To find which of 12 crystals that contain tellurium has a minimum direct gap of 2.05 eV within 0.08 eV, candidates are calculated one at a time with r2SCAN in VASP. The calculations start from structures that had already been relaxed with PBE.

Below, each candidate is listed with its mean atomic mass, which is known beforehand.

| candidate | structure | mean atomic mass (u) |
|---|---|---|
| HfTeO4 | Cmmm | 61.68 |
| SnPbTeSe | P1 | 133.12 |
| Zn3CdTe2Se2 | P-4m2 | 90.21 |
| TlSbTe2 | R-3m | 145.34 |
| GeSnTe2 | R-3m | 111.63 |
| Pb5TeS4 | R-3m | 129.18 |
| Mg2Cd2Te3Se | Amm2 | 91.90 |
| Bi4TeSeO4 | C2/m | 110.65 |
| Pb5Te4S | I4/mmm | 157.85 |
| ZnCd3Te4 | P-43m | 114.13 |
| BiSb3Te3Se3 | Cm | 119.40 |
| MgTe | wurtzite | 75.95 |

In earlier results for crystals that contain tellurium, mean atomic mass and minimum direct gap have mostly moved in opposite directions, a higher mean atomic mass going with a smaller minimum direct gap. This helps decide which candidate to try.

The search starts with ZnCd3Te4, whose minimum direct gap comes out as 1.15 eV. The value falls short of the target. Next is Zn3CdTe2Se2, which has a lower mean atomic mass (90.21 u), and it gives 1.21 eV. To bring the value up, a crystal with a lower mean atomic mass is chosen: HfTeO4, at 61.68 u. It gives 2.04 eV. This is the crystal the search was looking for, found after three runs.